Using GFN1-xTB in tblite 0.8.0, I searched for the biaxial strain in the (001) plane at which Si5SnC6 (Cm) has a band gap of 2.447 eV, within 0.007 eV. As for the grid, it covers -3.6, -2.4, -1.2 and 0 % and nothing in between, since no other settings could be run.

A first run at 0 % yields 2.590 eV.

With the first run at the end of the range already too high, the search could only move one way. Running −1.2 % gave 2.547 eV.

A straight line through the last two runs reaches the target at about −4.0 %. The nearest available setting is −3.6 %, which gives 2.448 eV.

Close enough: the result is within tolerance, and three runs were needed in total.